Here we search for one setting. What pressure brings the mean nearest-neighbour distance of RbYS2 (R-3m) to 2.842 Å? We accept any result within 0.001 Å. The runs use SIESTA 5.4.2 with LDA. Keep in mind that we cannot pick any setting we like. Runs exist for 0, 0.5, 1 and 2 GPa and nothing else.

The first run is at 0 GPa. It gives 2.849 Å. We are too high at the moment. Recall that pressure usually brings the atoms closer together. This points us to 1 GPa, which gives 2.834 Å. From a straight line through the last two results, we expect the target near 0.47 GPa. The nearest setting on offer is 0.5 GPa. There we get 2.842 Å. The result lies within the tolerance. The search is over after three runs.

For reference, the next table repeats each run from the text above, in the sequence in which the runs were carried out.

| pressure (GPa) | mean nearest-neighbour distance (Å) |
|---|---|
| 0 | 2.849 |
| 1 | 2.834 |
| 0.5 | 2.842 |